The volume per atom of GaSb (zinc blende) as a function of biaxial strain in the (111) plane, with a search for a target value

Using r2SCAN in VASP 6.6.1, I searched for the biaxial strain in the (111) plane that gives GaSb (zinc blende) a volume per atom of 28.558 Å³, within 0.100 Å³. I can give results for -1.2, 0, +1.2 and +2.4 % only, since these are the settings at which runs are possible.

Starting at -1.2 %, I get 28.311 Å³. The value so far is too low. Since stretching a crystal usually gives it more volume, I moved to 0 %, which gave 28.839 Å³. Between -1.2 % and 0 % there is no further setting to try, and the target of 28.558 Å³ lies between their results. Neither result is within the tolerance, so I report the closer one, -1.2 %, with 28.311 Å³. Linear interpolation suggests the target would be reached at about -0.6 %.